The strain along [001] under uniaxial stress that brings Zr2HfTiO8 (Pm) to a chosen transverse strain

This search looks for the strain along [001] under uniaxial stress that gives Zr2HfTiO8 (Pm) a transverse strain of 0.429 %, within 0.040 %. Each run is a calculation with LDA in SIESTA. Runs were possible at a fixed set of values, namely -1, -0.5, +0.5 and +1 %.

The first run, at +0.5 %, gives -0.224 %.

The result is too low. Basic physics says that a crystal that is stretched in one direction usually shrinks across it. This makes -0.5 % the sensible next setting. It returns 0.211 %.

Drawing a straight line through the last two results points to about -1.00 %. The closest setting we can use is -1 %. It gives 0.426 %.

That is within the tolerance, so the search ends here.